Which of the elemental crystals reaches the wanted elastic constant C11

The goal is to find, among 14 elemental crystals, one with an elastic constant C11 of 149.72 GPa ± 20.00 GPa. Each candidate is calculated with PBEsol in ABINIT 10.8.3.

The mean nearest-neighbour distance of each candidate is known from earlier calculations:

```
candidate      mean nearest-neighbour distance (Å)
Pd (fcc)                                    2.7398
Al (hcp)                                    2.8228
In (bcc)                                    3.2279
Ir (fcc)                                    2.7102
W (bcc)                                     2.7336
Te (P3_221)                                 2.9263
Mo (bcc)                                    2.7123
Ti (fcc)                                    2.8691
Ta (bcc)                                    2.8435
K (fcc)                                     4.6491
K (bcc)                                     4.5179
Si (P6_3/mmc)                               2.3467
Se (P3_121)                                 2.4421
Li (bcc)                                    2.9785
```

The choice of candidate follows a trend seen in earlier results for elemental crystals: a larger mean nearest-neighbour distance mostly comes with a lower elastic constant C11.

The first candidate is Pd, with an elastic constant C11 of 246.26 GPa.

Above the target, so the search turns to a larger mean nearest-neighbour distance. Li, at 2.9785 Å, yields 14.67 GPa.

A linear estimate from the last two results points to a mean nearest-neighbour distance near 2.8393 Å. The closest remaining candidate is Ta, at 2.8435 Å, with a result of 288.90 GPa.

Since the value is too high, we choose Te, whose mean nearest-neighbour distance is larger at 2.9263 Å. The result is 57.66 GPa.

Below the target, so the search turns to a smaller mean nearest-neighbour distance. Ti, at 2.8691 Å, yields 139.30 GPa.

With this result, the sought crystal is found and the search is complete.